The task is to pick from 9 crystals that contain gallium the one whose band gap is 0.44 eV, to within 0.04 eV. Each candidate in turn is calculated with PBE, using GPAW 26.7.0. Before these calculations, each structure was relaxed with PBE+D3(BJ). The mean atomic mass of every candidate is known in advance. It is listed below.

| candidate | structure | mean atomic mass (u) |
|---|---|---|
| VGaSe2S2 | P-6m2 | 57.1 |
| Ga2In2TeSe3 | P3m1 | 91.7 |
| Ga4Te3S | P3m1 | 86.7 |
| GaS | R3m | 50.9 |
| GaIn3Se3S | P3m1 | 85.4 |
| GaSbTe2Se | R3m | 105.1 |
| Ga4Te3Se | P3m1 | 92.6 |
| GaAuCl4 | C2/m | 68.1 |
| GaInSe2 | R3m | 85.6 |

In crystals that contain gallium, a higher mean atomic mass tends to come with a smaller band gap. Earlier results show this, and it steers the next pick. Starting with Ga4Te3Se, we obtain 0.28 eV. That is too low. So we take a crystal with a lower mean atomic mass: Ga4Te3S, at 86.7 u. It gives 0.47 eV. This crystal fits. No further candidate is needed.